The goal is an in-plane stress of 2.53 GPa for AlPd (CsCl type), give or take 0.30 GPa. The question is what biaxial strain in the (110) plane gets there. We use PBEsol calculations in SIESTA 5.4.2 to find out. Runs were possible at a fixed set of settings only. These were -1, -0.5, +0.5 and +1 %.

At −1 %, the calculation gives −2.85 GPa.

The search tries +0.5 % next and gets 1.32 GPa. The reason for this choice is simple. The value was too low, and more stretching needs more tensile stress.

A straight line through the last two runs hits the target at about +0.94 %. The nearest available setting is +1 %. It gives 2.66 GPa.

That is within the tolerance, and the search ends.